Among 11 crystals that contain carbon, we looked for a mean nearest-neighbour distance of 2.079 Å to within 0.020 Å, calculating one candidate at a time with SevenNet-l3i5 in SevenNet. The candidates and their already known mean atomic masses were as follows.

<table>
<tr><th>candidate</th><th>structure</th><th>mean atomic mass (u)</th></tr>
<tr><td>ZrHfCN</td><td>P4/mmm</td><td>73.93</td></tr>
<tr><td>GeSn2C</td><td>P3m1</td><td>80.52</td></tr>
<tr><td>Ta4V2C3N3</td><td>P-62m</td><td>75.31</td></tr>
<tr><td>Ta2NbSi9C12</td><td>P31m</td><td>35.49</td></tr>
<tr><td>Y3AlC</td><td>Pm-3m</td><td>61.14</td></tr>
<tr><td>TaVC2</td><td>P4/mmm</td><td>63.98</td></tr>
<tr><td>Si4PbC5</td><td>I-4</td><td>37.96</td></tr>
<tr><td>ZrMoCN</td><td>P3m1</td><td>53.30</td></tr>
<tr><td>Be2C</td><td>antifluorite</td><td>10.01</td></tr>
<tr><td>TaMoC2</td><td>P-3m1</td><td>75.23</td></tr>
<tr><td>TiNbC2</td><td>R-3m</td><td>41.20</td></tr>
</table>

We used a trend from earlier results for crystals that contain carbon: those with a higher mean atomic mass mostly have a larger mean nearest-neighbour distance.

1. The first candidate was ZrHfCN, and its mean nearest-neighbour distance came out as 2.316 Å.
2. Since the result was too high, we chose ZrMoCN, with a lower mean atomic mass (53.30 u). Its result was 2.248 Å.
3. This was too high, so a crystal with a lower mean atomic mass came next: Ta2NbSi9C12, whose mean atomic mass is 35.49 u. It gave 1.924 Å.
4. A linear estimate gave about 44.01 u for the mean atomic mass. The closest candidate left was TiNbC2, with 41.20 u, and it came out at 2.201 Å.
5. From a linear estimate through the last two results, the target lay near a mean atomic mass of 38.69 u. Of the candidates left, Si4PbC5 came closest with 37.96 u. It gave 1.930 Å.

Between 37.96 u and 41.20 u was where the mean atomic mass of the wanted crystal should have been, according to the search rule and the results collected. When the search ended, no candidate left untried had a mean atomic mass in that range. The result nearest to it came from TiNbC2, at 2.201 Å.